Here there are 8 crystals of space group P321, and the goal is the one whose minimum direct gap comes to 4.1 eV, within 0.1 eV. Each candidate is calculated separately with r2SCAN, using VASP. The geometries used here come from an earlier relaxation with PBEsol. To guide the choice, this is the mean atomic mass of every candidate, already known:

```
candidate  mean atomic mass (u)
SiGeO4                       27
K3Sb2Cl9                     49
ZrSiO4                       31
TiSiO4                       23
SnSiO4                       35
Cs3Sb2Cl9                    69
Rb3Sb2Cl9                    58
Mg4Ta2O9                     40
```

What guides the choice is a trend in earlier results for crystals of space group P321: where the mean atomic mass is higher, the minimum direct gap is mostly smaller.

The first candidate is Mg4Ta2O9, with a minimum direct gap of 1.4 eV.

The value is too low. The next choice is therefore TiSiO4, which has a lower mean atomic mass of 23 u, and its result is 4.1 eV.

So the search stops here, since this crystal is the one we were after, found after two runs.